## Searching over strain along [11-20] under uniaxial stress for a target volume per atom in Al2AsP (R3m)

Here we search for one setting. What strain along [11-20] under uniaxial stress brings the volume per atom of Al2AsP (R3m) to 21.66 Å³? We accept any result within 0.02 Å³. The runs use CP2K 2026.2 with PBE+D4. Our choice is limited to -1.5, -0.75, 0, +0.75 and +1.5 %. Any other setting is outside what we can compute.

The first run is at -0.75 %. It gives 21.42 Å³. Physics tells us that stretching a crystal usually gives it more volume. The value is too low, so we step to +0.75 %. The result is 21.58 Å³. Draw a straight line through the last two runs. It reaches the target at about +1.50 %. The nearest available setting is +1.5 %. It gives 21.66 Å³. This is close enough to the target of 21.66 Å³. We stop here.